# Which share of P replaced by As gives TaWMoP3 (Amm2) the mean nearest-neighbour distance we want?

At which share of P replaced by As does the mean nearest-neighbour distance of TaWMoP3 (Amm2) reach 2.5150 Å, to within 0.0090 Å? Calculations with SevenNet-l3i5 in SevenNet can answer that. The calculations can only be run at a fixed set of settings: 0, 33.3, 66.7, 83.3 and 100 %.

Starting at 33.3 %, the calculation gives 2.4869 Å. The value is below the target. With a single point the direction is unclear, so the next run is at 66.7 %, giving 2.5304 Å. The search ends without a match. The settings 33.3 % and 66.7 % are neighbours, and the target of 2.5150 Å lies between their results, yet neither comes within the tolerance. The closer of the two is 66.7 %, with 2.5304 Å, and a straight line between the two results reaches the target at about 55 %.